### A search among crystals of four elements for a crystal with a given density

Among 12 crystals of four elements, we seek one whose density equals 9.5 g/cm³ within 0.2 g/cm³, evaluating the candidates one after another with PBE+D3(BJ) in GPAW. The following table collects the mean atomic mass, which is known in advance for all candidates.

```
candidate           mean atomic mass (u)
ZrHf2Ti2S10 (C2)                    57.6
NbWP2Cl2 (P-6m2)                    68.3
Sn4TeSe4S3 (P3m1)                   84.5
AlInBiSb (Pmm2)                    118.1
WMoTe2Se2 (Pmn2_1)                 115.5
TaW3Te3Se5 (Pm)                    125.8
VWAs2Cl2 (P-6m2)                    75.9
Bi2Sb2P3I3 (Cm)                    113.5
VSn2Se3S3 (Cm)                      69.1
K2CaH2I2 (P4/mmm)                   53.4
ZrWTe2Se2 (P2/m)                   114.7
Ga12TeSe6S5 (P31m)                  66.6
```

For crystals of four elements, earlier results indicate that the density is mostly higher where the mean atomic mass is higher, and the search made use of this. For the first candidate, Sn4TeSe4S3, the calculation gives 5.6 g/cm³. To raise the result, we choose a crystal with a higher mean atomic mass, TaW3Te3Se5 at 125.8 u, which gives 9.6 g/cm³. That places it within the tolerance, and the search concludes after two runs.